### A prescribed in-plane stress for BaCd2P2 (P-3m1) and the biaxial strain in the (11-20) plane required to reach it

The biaxial strain in the (11-20) plane at which the in-plane stress of BaCd2P2 (P-3m1) attains −3.90 GPa, to within 0.40 GPa, is to be determined. For this purpose, calculations are carried out with r2SCAN using VASP 6.6.1. The settings open to calculation are restricted to -3, -1.5, +1.5 and +3 %.

At +3 %, the first run yields 3.19 GPa. Because the current result is too high and more stretching needs more tensile stress, the search proceeds to −1.5 %. The value found there is −1.85 GPa.

A straight line through the last two runs reaches the target at about −3.3 %. The nearest available setting is −3 %, which gives −3.88 GPa. With this result the target of −3.90 GPa is reached within the tolerance, and the search is ended.